## How the band gap of YAlGaInO6 (R3) depends on biaxial strain in the (0001) plane: status of the search

The question for YAlGaInO6 (R3) is at which biaxial strain in the (0001) plane its band gap reaches 3.438 eV, within 0.010 eV. I am answering it with r2SCAN calculations in VASP. Runs are possible only at -0.5, 0, +0.5 and +1 %, so the answer has to come from these settings.

My first calculation was at +0.5 %. The result is 3.408 eV. The value is below the target, and with a single point I cannot tell which way to move. I tried +1 % next and got 3.337 eV. The last step went the wrong way. The next run, at -0.5 % on the opposite side, gives 3.536 eV. With the target bracketed by -0.5 % and +0.5 %, I chose 0 % between them. The result is 3.474 eV. I end this search without a setting that fits. The results for the neighbouring settings 0 % and +0.5 % lie on either side of 3.438 eV, yet both fall outside the tolerance. I report +0.5 % as the closest, with 3.408 eV, and note that a straight line between the two results would reach the target at about +0.27 %.